Aim of this series: the pressure giving Sc3GaN4 (Pmm2) a mean nearest-neighbour distance of 2.0493 Å within 0.0020 Å, found from runs with PBE in VASP 6.6.1. Runs were possible only at 0, 2, 4 and 8 GPa.

Run 1 was made at 0 GPa and gave 2.0808 Å. So far the result was too high. It is known that pressure usually brings the atoms closer together. On that basis 4 GPa was chosen next. It gave 2.0647 Å.

The last two results, joined by a straight line, put the target near 7.8 GPa. The next run was at 8 GPa, the closest available, and gave 2.0502 Å. The search ended here, since the result was inside the tolerance. Total: three runs.